Which of these 11 crystals that contain zirconium has a band gap of 4.0 eV, within 0.2 eV? I calculate the band gap one candidate at a time, with PBEsol in VASP 6.6.1. I start from the formation energies calculated earlier for each candidate.

```
candidate      structure  formation energy (eV/atom)
Ba2Zr4SnPbO12       Amm2                       -2.99
KScZr2O6            Pmm2                       -3.12
ZrSi4GeO12          C222                       -2.72
Zr3VN4             Pm-3m                       -1.69
ZrTi2O6             C222                       -3.09
Zr3TiN4             Cmmm                       -1.92
ZrNb3               Cmmm                        0.06
BaZrS2F2            P4mm                       -2.50
ZrHf6TaN8           Fmm2                       -1.86
Zr3HfCr2N6         P-62m                       -1.29
Zr5HfSi2O16        I-4m2                       -3.39
```

Among crystals that contain zirconium, a higher formation energy has mostly gone with a smaller band gap in earlier results. This guides my choice. I start with ZrNb3. Its band gap comes out at 0.0 eV. That is below the target. Next is Zr3TiN4, with a lower formation energy of -1.92 eV/atom. Result: 0.0 eV. Below target. The next choice is Zr5HfSi2O16, with a lower formation energy of -3.39 eV/atom, giving 3.9 eV. This crystal fits, which ends the search.